Adjusting the pressure to set the minimum direct gap of AlAs (zinc blende)

Calculations with r2SCAN in VASP were made to find at which pressure the minimum direct gap of AlAs (zinc blende) would come to 2.763 eV, with a tolerance of 0.040 eV. No settings other than 0, 2, 4 and 6 GPa could be used for the runs.

At 0 GPa, the first calculation yielded 2.637 eV. The opening run sat at the limit of the available settings and fell short of the target. With every remaining setting lying on one side, 2 GPa followed and gave 2.851 eV. Although the target of 2.763 eV lay between the results of the adjacent settings 0 GPa and 2 GPa, neither result fell within the tolerance. 2 GPa came closest, giving 2.851 eV. Interpolating linearly between the two results, the target would have been reached at about 1.2 GPa.